# A wanted lattice parameter a for InTe (rock salt): finding the right pressure

For InTe (rock salt), a lattice parameter a of 6.16 Å is wanted, with a tolerance of 0.01 Å. The pressure is changed from run to run, and the lattice parameter a is calculated each time with PET-OMat-S in UPET 0.3.1. The choice of settings is limited, since a run can be set up only at 0, 1.5, 3, 4.5 and 6 GPa.

The first run is made at 0 GPa, and a value of 6.29 Å is obtained. A value that is too high has been obtained. As pressure usually shortens the lattice parameters, the next run is made at 3 GPa. This run yields 6.16 Å. The result is close enough to the target, 6.16 Å, and no further runs are needed. In total, two runs were made.